At which pressure does the lattice parameter a of ZnAu (CsCl type) come to 3.1219 Å? The tolerance is 0.0040 Å. Runs are done with PBE in CP2K. Calculations can be done for 0, 4, 8 and 12 GPa and for no other settings.

First setting 0 GPa. The value comes out as 3.1841 Å. Pressure usually shortens the lattice parameters. The value so far is too high. So 8 GPa is tried next. It gives 3.1242 Å. This lies within the tolerance. The search ends.